Matching a target band gap among crystals that contain zirconium

The question is which of 12 crystals that contain zirconium has a band gap of 1.20 eV, to within 0.10 eV. We answer it with PBE calculations in VASP, one candidate at a time. Earlier calculations report the mean nearest-neighbour distance of all candidates, and the table below summarises these values.

```
candidate	mean nearest-neighbour distance (Å)
ScZr3Si4 (Imm2)	2.5994
ZrTi2SiO8 (P-1)	1.8800
Sr2ZrSnO6 (P4/mcc)	2.1968
Zr2NbMoC4 (R3m)	2.2664
ZrTiSn2O6 (P4/mmm)	2.1511
CaZrNb2O8 (C2)	1.9515
SrZrTiSnO6 (F-43m)	2.1605
ZrSiN2 (P4/mmm)	2.2473
Ba2Sr2Zr3HfO12 (P-1)	2.2273
ZrPd6Mo (Pmm2)	2.7386
ZrHfTaN3 (P2_1/m)	2.2254
ZrNiF6 (Fm-3m)	2.0139
```

For crystals that contain zirconium, earlier results link a larger mean nearest-neighbour distance to a smaller band gap in most cases, which directs the search.

Starting with ScZr3Si4, we find a band gap of 0.00 eV. Since the result is too low, the next candidate has a smaller mean nearest-neighbour distance. For Zr2NbMoC4 (2.2664 Å), we obtain 0.00 eV. This is too low, so we turn to a crystal with a smaller mean nearest-neighbour distance: ZrNiF6, with 2.0139 Å, gives 1.67 eV. The straight line through the last two results meets the target at a mean nearest-neighbour distance of about 2.0850 Å, so ZrTiSn2O6, with 2.1511 Å, comes next. It gives 1.20 eV. With this result, the search finds the crystal that matches the target of 1.20 eV.